One at a time, 13 crystals of space group P2/m are calculated with PBE in Quantum ESPRESSO until one shows a Fermi velocity of 7.3 ×10⁵ m/s, within 0.2 ×10⁵ m/s. Earlier calculations provide the mean nearest-neighbour distance for every candidate, as collected in the following table.

```
candidate  mean nearest-neighbour distance (Å)
CoNi2Pt                                 2.5793
Au2PdPt                                 2.8600
Fe2NiPt                                 2.6017
TaNbW2                                  2.7994
RuW3                                    2.7035
NbW3                                    2.7694
NiPtMo2                                 2.6711
Fe2CoNi                                 2.4394
Al2CuAu                                 2.6261
AlNiCu2                                 2.5156
Mn2CoNi                                 2.4356
Ni3Pt                                   2.4981
Al2CuPt                                 2.6317
```

Earlier results for crystals of space group P2/m show that those with a larger mean nearest-neighbour distance mostly have a higher Fermi velocity, which guides the choice among these candidates.

First comes AlNiCu2, with a Fermi velocity of 5.3 ×10⁵ m/s. Since the result is too low, the next candidate has a larger mean nearest-neighbour distance. This is Al2CuPt, at 2.6317 Å, and it gives 7.3 ×10⁵ m/s. The crystal thus meets the target within the tolerance, and the search ended.